# Finding the strain along [010] under uniaxial stress at which WMo2 (Fmmm) reaches a given volume per atom

In this exercise, the strain along [010] under uniaxial stress is varied until the volume per atom of WMo2 (Fmmm) equals 15.70 Å³ within 0.01 Å³. The values are calculated with EAM using LAMMPS 22 Jul 2025. Only the settings -2, -1, 0, +1 and +2 % may be used for runs. Intermediate values are not accessible.

The first run, at 0 %, gives 15.76 Å³. We know from physics that stretching a crystal usually gives it more volume. With the present value too high, the appropriate next setting is -2 %, and the calculation there gives 15.64 Å³.

From a linear estimate based on the last two runs, the target should be reached at about -1.0 %. The run at -1 %, the nearest possible setting, gives 15.70 Å³. This lies within the tolerance of the target, and the search ends here after three runs.